At which share of Hf replaced by V does the heat capacity at 300 K of HfB2 (P6/mmm) come to 15.14 J/(K·mol of atoms), within 0.08 J/(K·mol of atoms)? This is determined here by calculations with PET-OMAD-S, carried out in UPET 0.3.1. Runs can be performed at 0, 33.3, 66.7 and 100 %, and at no settings in between.

We start at 0 %, where the calculation yields 16.85 J/(K·mol of atoms). The opening run sat at one end of the available settings, and the value it produced was too high. The remaining candidates all lie on one side, so 33.3 % comes next. Its result is 16.31 J/(K·mol of atoms). Since the change was in the right direction but too small, the next calculation goes further, to 66.7 %, and gives 15.66 J/(K·mol of atoms). According to a straight line through the previous two runs, the target lies at about 93 %. At 100 %, the setting closest to this, the calculation gives 15.17 J/(K·mol of atoms). Since this falls within the tolerance, the search is finished.